### Target transverse speed of sound among crystals of space group I4/mmm

Sought is a crystal among 14 crystals of space group I4/mmm whose transverse speed of sound is 2.174 km/s (within 0.080 km/s). Candidates are calculated one after the other with PBEsol, using the unnamed code.

Values of volume per atom, known for each candidate from previous calculations, are summarised in the following table.

| candidate | volume per atom (Å³) |
|---|---|
| Hf4TiN5 | 11.1 |
| NiAuSn | 17.0 |
| Cu2AgPt | 13.6 |
| NbW8 | 15.9 |
| PtRhRu2 | 13.8 |
| Ba8Sb4H2O | 32.9 |
| TaNb6 | 17.5 |
| Nb8In | 17.9 |
| BaCu2S2 | 18.3 |
| TaGa3 | 15.4 |
| NbAl5Pt2 | 15.2 |
| Ti2MoN3 | 9.5 |
| Ag3Pt | 16.1 |
| AlCd2Cu5 | 13.7 |

Previous calculations on crystals of space group I4/mmm mostly show a lower transverse speed of sound for those with a larger volume per atom. The search was guided accordingly. A first calculation for NbW8 yields 2.844 km/s. The value lies above the target, and a candidate with a larger volume per atom is taken: Nb8In (17.9 Å³), which gives 2.151 km/s. With this, the sought crystal is found, and no further candidates were calculated.